A minimum direct gap of 1.092 eV, within 0.004 eV, was sought for Li2CuTeS3I (Cm) by varying the biaxial strain in the (010) plane. All runs were performed with PBEsol in GPAW 26.7.0. The crystal structures had previously been relaxed with PBE. Calculations can be performed only at the following settings: -1, 0, +1 and +2 %.

The first run, at 0 %, gave 1.118 eV. As the value was too high and the direction of change was not yet known, a second run was made at +1 %. It gave 1.092 eV. The target of 1.092 eV was thus met within the tolerance, and no further runs were made.